Matching a required net spin moment per atom within a set of crystals of space group P3m1 that contain oxygen

Which of 13 crystals of space group P3m1 that contain oxygen has a net spin moment per atom of 0.19 μB, within 0.02 μB? This was determined by calculating the net spin moment per atom of one candidate at a time in VASP 6.6.1 with PBE+U.

From earlier calculations, volume per atom is available for every candidate and is given in the table below.

```
candidate,volume per atom (Å³)
Zn7NiPb2O10,13.9
YMn3AgO8,12.1
LiYMn3O8,11.1
MnHg4O5,17.6
YCr3CuO8,11.9
Ba6Ti5MnO18,13.5
NaYV3O8,12.2
LiLuMn3O8,10.8
MgZn4Co3O8,12.3
MgZn7Co2O10,12.4
MgZn8CoO10,12.4
Ba2TiCrO6,13.3
LuCr3CuO8,11.6
```

Previous results on crystals of space group P3m1 that contain oxygen were used as a guide. For these, a larger volume per atom has mostly been accompanied by a smaller net spin moment per atom.

The first candidate is YMn3AgO8, for which a net spin moment per atom of 0.69 μB is obtained. Too high a value is obtained, so the search moves to a larger volume per atom. Zn7NiPb2O10, at 13.9 Å³, gives 0.10 μB. A straight line through the last two results puts the target at a volume per atom of about 13.6 Å³. Of the remaining candidates, Ba6Ti5MnO18 comes nearest (13.5 Å³), and it gives 0.10 μB. The value is too low. A candidate with a smaller volume per atom, MgZn7Co2O10 at 12.4 Å³, was calculated next and yields 0.30 μB. The linear estimate based on the last two points gives a volume per atom of about 13.0 Å³. Among the candidates not yet calculated, Ba2TiCrO6 is closest at 13.3 Å³. It gives 0.20 μB. The result lies within tolerance, so this is the crystal being searched for.